Question: at which strain along [001] under uniaxial stress does the density of LaGa2Pd (Cmmm) come to 7.39 g/cm³, within 0.01 g/cm³? I answer it with MACE-MPA-0 calculations in MACE. The available settings are -3, -2, -1 and 0 %, and nothing in between.

At 0 % the result is 7.36 g/cm³.

The value so far is too low. Since stretching a crystal usually lowers its density, I moved to −2 %, which gave 7.42 g/cm³.

A straight line through the last two runs reaches the target at about −1.0 %. The nearest setting available is −1 %, which gives 7.39 g/cm³.

That is within the tolerance, so I stop here.